Finding a target longitudinal speed of sound among crystals of space group Pm-3m

Which of these 9 crystals of space group Pm-3m has a longitudinal speed of sound of 4.96 km/s, within 0.06 km/s? Each candidate is calculated in turn, with PBEsol in Quantum ESPRESSO 7.5. The mean atomic mass is known for all of them. It is listed below.

| candidate | mean atomic mass (u) |
|---|---|
| Ba3SrCl8 | 65.3 |
| Sr3NCl3 | 54.7 |
| Sr3SbCl3 | 70.1 |
| K3SF | 33.7 |
| Na8S3O | 24.7 |
| Sr3PCl3 | 57.2 |
| Cs3LiF4 | 60.2 |
| HfNb3C4 | 63.2 |
| Sr3AsCl3 | 63.4 |

Earlier data on crystals of space group Pm-3m help here. Those with a higher mean atomic mass tend to have a lower longitudinal speed of sound. So the mean atomic mass points to the next candidate.

1. First candidate: Sr3AsCl3, giving 4.38 km/s.
2. The result is below the target. So the next pick is Sr3PCl3, with a lower mean atomic mass of 57.2 u. It gives 4.67 km/s.
3. The last two results define a straight line. It meets the target near a mean atomic mass of 51.0 u. Closest left: Sr3NCl3, at 54.7 u, giving 4.94 km/s.

The result is within the tolerance. The search ends with this crystal.